Runs with PBE+D3(BJ) in CP2K are used to find a crystal with a band gap of 4.426 eV, within 0.060 eV. There are 14 crystals that contain arsenic to choose from, and they are calculated one at a time. A prior relaxation with PBEsol provided the structures for these calculations.

Each candidate appears below with its known mean atomic mass.

```
candidate   structure  mean atomic mass (u)
Al4SbAsP2         R3m                  45.8
AlGaAsP        Pmc2_1                  50.7
AlGa4AsP4        Imm2                  50.5
BAsO4             I-4                  25.0
AlB4AsP4         Imm2                  26.9
In2SbAs          P3m1                 106.6
Ga3AlAs4           Pm                  67.0
Cd4CuAs3        P-6m2                  92.2
AlIn2SbAs2       P3m1                  88.0
AlGa2As2P       I-4m2                  57.9
Ga3InAs4         P3m1                  78.0
AlGa2SbAs2     Pmn2_1                  73.0
Cs2SiAs2         Ibam                  88.7
Al5As2P3          R3m                  37.8
```

Among crystals that contain arsenic, a higher mean atomic mass mostly goes with a smaller band gap. The search uses this to pick candidates. The search starts with AlB4AsP4. The result is 0.000 eV. The value is below the target. The next candidate should have a lower mean atomic mass. BAsO4 has 25.0 u, and it gives 4.448 eV. The target of 4.426 eV is reached within the tolerance. This crystal is the answer, found after two runs.